Task: among 14 crystals of space group Pm, find one with a longitudinal speed of sound of 2.8 km/s, within 0.2 km/s. I compute one candidate at a time, using PET-OMat-S in UPET.

From previous calculations, the candidates have the following mean nearest-neighbour distances:

```
candidate	mean nearest-neighbour distance (Å)
ZrNb3Si4	2.5399
PdPtSiGe	2.4823
Zn7HgTe7Se	2.6515
MgZn3Te2SeS	2.5038
CdHg5Te6	2.8827
HfNb2WSi4	2.5331
Ta3CrCN3	2.1551
Pb8Te3SeS4	3.0243
Ti2PdIrSi4	2.4451
YInN2	2.3689
TiTa2Nb3C6	2.2131
Ni2PdIrSi4	2.3535
CoNi3Pt4Si8	2.3415
Ta7NbC2N2	2.1811
```

For crystals of space group Pm, I know from earlier results that the longitudinal speed of sound is mostly lower when the mean nearest-neighbour distance is larger. I pick candidates accordingly.

First candidate: Ti2PdIrSi4. Result: 5.3 km/s.

Too high. Moving to a larger mean nearest-neighbour distance, the next choice is CdHg5Te6 (2.8827 Å), which yields 2.8 km/s.

This crystal fits, which ends the search.